### Tuning the volume per atom of InB3As2N2 (R3m) by pressure

The question is which pressure brings the volume per atom of InB3As2N2 (R3m) to 11.9 Å³, within 0.1 Å³. It is answered with r2SCAN in VASP 6.6.1. Values are available at 0, 4, 8, 12 and 16 GPa. Other settings have no entries.

First run: at 0 GPa, 12.4 Å³. The value so far is too high. Since pressure lowers the volume per atom, the next run uses 8 GPa. It gives 11.8 Å³. The target is met within the tolerance. The search ends after two runs.